### Selection among crystals of three elements by band gap

The aim is to find, among 10 crystals of three elements, a crystal whose band gap equals 2.47 eV to within 0.10 eV. Candidates are evaluated successively by PBE0@PBE calculations with GPAW. The geometries used here were obtained from an earlier relaxation with PBE. The mean atomic mass of each candidate, already known, is listed below.

```
candidate,structure,mean atomic mass (u)
Ba3PbF8,Pm-3m,64
LiBiO3,C2/c,53
Zn2SeS,R3m,60
Mg7ZnO8,P2/m,23
GeSnO4,P2_1,43
SiSn3O8,Pmmm,43
WMoO6,Amm2,47
CdSnO3,C2/m,56
ZrHfSe4,P-4m2,98
Mg2SO,P4/mmm,24
```

The choice of the next candidate is informed by earlier results for crystals of three elements, in which the band gap tends to be smaller where the mean atomic mass is higher.

The first candidate is LiBiO3, with a calculated band gap of 2.81 eV.

With the result too high, CdSnO3 is selected for its higher mean atomic mass (56 u). Its calculated value is 2.53 eV.

Its result meets the target of 2.47 eV, so this is the crystal that was looked for.